Calculations with rVV10 in the unnamed code are used to identify which of 9 crystals of space group R-3m that contain selenium reaches an elastic constant C44 of 26.72 GPa, within 0.70 GPa, by taking the candidates one at a time.

The volume per atom of every candidate is already known from earlier calculations, as the following table shows.

\begin{tabular}{lr}
\hline
candidate & volume per atom (Å³) \\
\hline
Bi2Te2Se & 34.0 \\
Sb2TeSe2 & 30.1 \\
As2Te2Se & 27.9 \\
Sc2TeSe2 & 26.9 \\
Ga2TeSe2 & 24.8 \\
Bi2TeSe2 & 31.9 \\
Sn3TeSe8 & 27.8 \\
Sb2Te2Se & 32.2 \\
Ge4TeSe3 & 26.6 \\
\hline
\end{tabular}

The choice of candidates is guided by what earlier results show for crystals of space group R-3m that contain selenium, namely that those with a larger volume per atom mostly have a higher elastic constant C44. The search begins with Ge4TeSe3, which yields 11.76 GPa. That result is too low, so a crystal with a larger volume per atom comes next: Bi2TeSe2, whose volume per atom is 31.9 Å³. It gives 26.54 GPa. With that, the search is over, since this crystal matches the target within the tolerance after two runs.